Searching crystals of the Cu3Au type for a target Young's modulus

Which of 11 crystals of the Cu3Au type has a Young's modulus of 160.2 GPa, within 4.0 GPa? The Young's modulus is calculated with PBE in CP2K, one candidate at a time. Earlier calculations supply the mean nearest-neighbour distance for all candidates, which are listed here.

| candidate | mean nearest-neighbour distance (Å) |
|---|---|
| Ru3Sb | 2.805 |
| ScZr3 | 3.202 |
| ZrAl3 | 2.905 |
| NbRh3 | 2.758 |
| Pd3Ir | 2.774 |
| Mn3Sb | 2.702 |
| TiAl3 | 2.813 |
| HfAl3 | 2.889 |
| AlNi3 | 2.526 |
| GaPt3 | 2.788 |
| Pd3Ge | 2.791 |

Within crystals of the Cu3Au type, mean nearest-neighbour distance and Young's modulus mostly move in opposite directions in earlier results, with a larger mean nearest-neighbour distance giving a lower Young's modulus. This guides which candidate comes next.

Calculated first, ScZr3 gives a Young's modulus of 86.9 GPa.

The value falls short, so the next candidate has a smaller mean nearest-neighbour distance: ZrAl3 (2.905 Å), giving 161.8 GPa.

The answer is ZrAl3, with 161.8 GPa, after two runs.